### The biaxial strain in the (001) plane needed for a given in-plane stress of HfC (rock salt)

Here I looked for the biaxial strain in the (001) plane that gives HfC (rock salt) an in-plane stress of -6.7 GPa, allowing a deviation of 0.6 GPa. All runs used PBEsol in GPAW. One thing to be aware of is that the setting cannot be varied freely. Runs are possible at -1, -0.5, +0.5 and +1 % and at no other values.

A first run at +1 % gives 5.8 GPa. The current result is too high, and more stretching needs more tensile stress. Putting those two together, the next setting to try was +0.5 %. It gave 3.0 GPa. A straight line through the last two runs reaches the target at about -1.23 %. The nearest setting available is -1 %, which gives -6.5 GPa. This result is within the tolerance, which ends the search.